## Tuning the minimum direct gap of ZnHgSe2 (P3m1) through the pressure

The minimum direct gap of ZnHgSe2 (P3m1) is to be brought to 0.691 eV, within 0.005 eV, by choice of the pressure. Runs at several settings are calculated with HSE06 in VASP 6.6.1. The crystal structures had been relaxed with r2SCAN before these calculations. Runs can be performed at the following settings only: 0, 1.5, 3 and 4.5 GPa.

A first run at 0 GPa gives 0.621 eV.

Too low a value was returned by the first run, made at an extreme setting. This left settings on a single side, of which 3 GPa was taken next. It gave 0.690 eV.

The target of 0.691 eV is reached within the tolerance. No further settings were tried.